Aim: find the share of Pb replaced by Ge at which Mg2Pb (antifluorite) has a transverse speed of sound of 2.38 km/s, within 0.08 km/s, using PBEsol in VASP 6.6.1. We can run at 0, 25, 50, 75 and 100 % only.

The search starts at 0 %, which gives 2.12 km/s.

The opening run took the outermost setting and fell short of the target. This leaves a single direction open. Moving to 25 % gives 2.34 km/s.

This is within tolerance of the target, so the search ends.